# Choice of the biaxial strain in the (001) plane for a prescribed minimum direct gap of AlGa2BN4 (Pm)

At which biaxial strain in the (001) plane does AlGa2BN4 (Pm) attain a minimum direct gap of 3.551 eV (tolerance 0.020 eV)? This is addressed with HSE06@PBE calculations performed in GPAW 26.7.0. Geometries were taken from a preceding PBEsol relaxation. Calculations are available only at the following settings: -3, -2, -1 and 0 %.

Starting at 0 %, the calculation returns 3.823 eV.

With the first result, obtained at the end of the range, exceeding the target, the remaining candidates all lie on one side. −2 % follows and yields 3.540 eV.

This lies within the tolerance, and the search ends.